# Matching a required formation energy within a set of crystals that contain tantalum

From 16 crystals that contain tantalum, a crystal is to be identified whose formation energy is -1.208 eV/atom, within 0.100 eV/atom. The formation energy is obtained one candidate at a time from MACE-MPA-0 calculations in MACE 0.3.16. The volume per atom of each candidate is known from earlier calculations and is listed below.

```
candidate   structure  volume per atom (Å³)
TiTa3Ru2       P4/mmm                16.429
TaNb4VN6          P-6                11.162
TaAlN2O          Fmmm                11.796
Ta4GeSnC4        Imm2                16.266
TaAl8CuRh2       Cmmm                17.763
TiTa2C3          Immm                10.841
TaGe         P6_3/mmc                21.814
HfTa2N3           P-6                11.673
Sr3Ta2SnO9     P4/mmm                13.650
TaRu2W           Pmmm                15.572
Ti2TaNbRu4     P4/mmm                15.243
TaSbO4           Pnna                14.274
TiTa2Ru3       P4/mmm                15.464
ZrTa6SiC4       P-6m2                13.525
HfTa2NbN4        P2/m                11.139
Ta2O5            C2/c                12.367
```

Earlier results for crystals that contain tantalum show that those with a larger volume per atom mostly have a higher formation energy. This guides the choice of candidates.

For ZrTa6SiC4, the first candidate, the calculation gives -0.524 eV/atom. The value is too high. Taking HfTa2N3 next, whose volume per atom is 11.673 Å³ and thus smaller, gives -1.194 eV/atom. This crystal is therefore the one sought, and the search ends.